Finding the biaxial strain in the (110) plane that gives ZrGeO4 (I-4m2) a chosen band gap

At which biaxial strain in the (110) plane does the band gap of ZrGeO4 (I-4m2) come to 3.57 eV, within 0.03 eV? The following runs with r2SCAN in the unnamed plane-wave code settle this. The workflow can run calculations only at 0, +1.5, +3 and +4.5 %.

We start at 0 % and obtain 3.68 eV. With the first result too high and the first setting already at the edge of the range, there is only one direction left to search. Running +3 % next gives 3.41 eV.

Drawing a straight line through the last two results, we expect the target near +1.2 %. We run the closest available setting, +1.5 %, and get 3.58 eV. With that, the target is reached within the tolerance and the workflow stops.